Finding the thickness of a film with (11-20) faces that gives Sc2V (P-6m2) the wanted density of states near the Fermi level

We're searching for the thickness of a film with (11-20) faces that gives Sc2V (P-6m2) a density of states near the Fermi level of 1.529 states/eV per atom, plus or minus 0.020 states/eV per atom, by running PBEsol in Quantum ESPRESSO 7.5 at several settings. We can only run the calculation at a fixed set of settings, namely 4.7, 7, 9.4 and 11.7 Å.

The first run, at 11.7 Å, gives 1.096 states/eV per atom. So the opening run was at the edge of the range, and it gave too low a value. There is no room to go further out, which means every remaining candidate is on one side. We take 9.4 Å next and get 1.120 states/eV per atom. That went the right way without reaching the target. Going further, to 7 Å, gives 1.227 states/eV per atom. We moved in the right direction but fell short, so the next run is further on, at 4.7 Å, giving 1.516 states/eV per atom. This is close enough to the target of 1.529 states/eV per atom, and we can stop.